Among 12 films that contain niobium, the aim was to find one with a density of states near the Fermi level of 0.660 states/eV per atom within 0.020 states/eV per atom. The density of states near the Fermi level was calculated for one candidate at a time with PBEsol in the unnamed plane-wave code. Values of the mean nearest-neighbour distance from earlier calculations are given for all candidates in the table that follows.

```json
[
  {"candidate": "Nb5Cd9Pb6(111)", "crystal structure": "–", "film": "12 Å, Pb at the surface", "mean nearest-neighbour distance (Å)": 2.9533},
  {"candidate": "Nb2Mo5B14(11-20)", "crystal structure": "–", "film": "11 Å, Nb at the surface", "mean nearest-neighbour distance (Å)": 1.9397},
  {"candidate": "Nb5W2(100)", "crystal structure": "I4/mmm", "film": "4.8 Å", "mean nearest-neighbour distance (Å)": 2.6340},
  {"candidate": "TaNb2Ru4W(010)", "crystal structure": "–", "film": "12 Å, W at the surface", "mean nearest-neighbour distance (Å)": 2.5907},
  {"candidate": "NbNiSi(110)", "crystal structure": "half-Heusler", "film": "4.0 Å", "mean nearest-neighbour distance (Å)": 2.3511},
  {"candidate": "Ta2Nb3Rh5(101)", "crystal structure": "–", "film": "11 Å, Ta at the surface", "mean nearest-neighbour distance (Å)": 2.6454},
  {"candidate": "ZrHfNbN3(11-20)", "crystal structure": "P3m1", "film": "7.9 Å", "mean nearest-neighbour distance (Å)": 2.1185},
  {"candidate": "Ta2NbC3(001)", "crystal structure": "Immm", "film": "18.9 Å", "mean nearest-neighbour distance (Å)": 2.1861},
  {"candidate": "NbNiO4(010)", "crystal structure": "P2/c", "film": "10.9 Å", "mean nearest-neighbour distance (Å)": 1.8809},
  {"candidate": "HfTa2Nb2C5(010)", "crystal structure": "Cm", "film": "6.7 Å", "mean nearest-neighbour distance (Å)": 2.1560},
  {"candidate": "Nb2Al3Ni(10-10)", "crystal structure": "P6_3/mmc", "film": "8.9 Å", "mean nearest-neighbour distance (Å)": 2.5530},
  {"candidate": "Ti2Nb2SO7(100)", "crystal structure": "–", "film": "13 Å, S at the surface", "mean nearest-neighbour distance (Å)": 1.9712}
]
```

Earlier results for films that contain niobium had shown a tendency for those with a larger mean nearest-neighbour distance to have a higher density of states near the Fermi level as well, and the search made use of this.

1. A first calculation for NbNiO4(010) yielded a density of states near the Fermi level of 0.381 states/eV per atom.
2. Since the value fell short of the target, the next candidate had a larger mean nearest-neighbour distance. This was HfTa2Nb2C5(010) (2.1560 Å), which gave 0.301 states/eV per atom.
3. The rule of thumb failed for HfTa2Nb2C5(010), whose result lay further from the target. The mean nearest-neighbour distance alone was therefore not decisive, and the search went on. The next candidate, Nb5W2(100), was chosen for its larger mean nearest-neighbour distance of 2.6340 Å, because the previous value was too low. It gave 0.880 states/eV per atom.
4. A straight line through the last two results placed the target at a mean nearest-neighbour distance of about 2.4524 Å. Of the remaining candidates, Nb2Al3Ni(10-10) came closest (2.5530 Å) and gave 0.657 states/eV per atom.

This crystal was therefore the one sought, and the search ended.